## A search among crystals of space group R3 for a given elastic constant C44

The aim of this search is to find which of 9 crystals of space group R3 has an elastic constant C44 of 37.2 GPa, within 3.0 GPa. The elastic constant C44 is calculated for one candidate at a time with PET-OMat-S in UPET 0.3.1. The candidates and their volumes per atom, as known from earlier calculations, are summarised below.

\begin{tabular}{lr}
\hline
candidate & volume per atom (Å³) \\
\hline
LaRuBi2O6 & 15.378 \\
Ag6WSiO8 & 15.961 \\
NaFeSb2O6 & 13.958 \\
Fe4Si3Pb & 13.070 \\
SrFeSnAsO6 & 13.461 \\
LiNbTeO6 & 11.855 \\
Li2WSnO6 & 10.860 \\
Co3PtSi3Ge & 12.200 \\
Al4CoPt3 & 14.211 \\
\hline
\end{tabular}

Within crystals of space group R3, earlier results suggest that the elastic constant C44 is mostly lower where the volume per atom is larger. The candidates are chosen with this in mind.

The first candidate is LaRuBi2O6, whose elastic constant C44 comes out as 27.5 GPa. Since the value falls short of the target, the next candidate was chosen with a smaller volume per atom. This is NaFeSb2O6, at 13.958 Å³, and the result was 31.1 GPa. From a linear estimate through the last two points, a volume per atom of about 11.552 Å³ is expected to meet the target. LiNbTeO6, with 11.855 Å³, lies closest, and it gave 112.9 GPa. The last two results, taken on a straight line, point to a volume per atom of approximately 13.801 Å³. This is best matched among the remaining crystals by SrFeSnAsO6, with 13.461 Å³. The result was 37.2 GPa. The result matches the target of 37.2 GPa, so this is the crystal that was looked for.